We have 11 crystals that contain indium. We want one with a maximum zone-centre phonon frequency without LO shift of 173.2 cm⁻¹, give or take 20.0 cm⁻¹. Each candidate is calculated in turn with PET-OMAD-S in UPET. We already know the mean atomic mass of every candidate. It is listed below:

```
candidate   structure  mean atomic mass (u)
AlIn4Sb4As       P4mm                104.82
In3SbAs2           Cm                102.68
Ga2InAs3        I-4m2                 79.84
GaIn4SbAs4      I-4m2                 95.05
GaInTeS        Pmn2_1                 86.05
In5Sb4As       P4/mmm                113.61
Al3In3P2N4       P3m1                 45.28
GaIn4As3N8       P3m1                 54.11
Al2InAsP2        P3m1                 50.94
CsInSe2        I4/mcm                101.42
In3Ni2          P-3m1                 92.37
```

Earlier results for crystals that contain indium show a trend. Those with a higher mean atomic mass mostly have a lower maximum zone-centre phonon frequency without LO shift. We use this to guide the choice.

We start with In3SbAs2. The result is 213.8 cm⁻¹.

Too high. The next choice is AlIn4Sb4As, whose mean atomic mass is higher, at 104.82 u. Its result is 168.3 cm⁻¹.

This is the crystal we wanted. No further candidates are needed.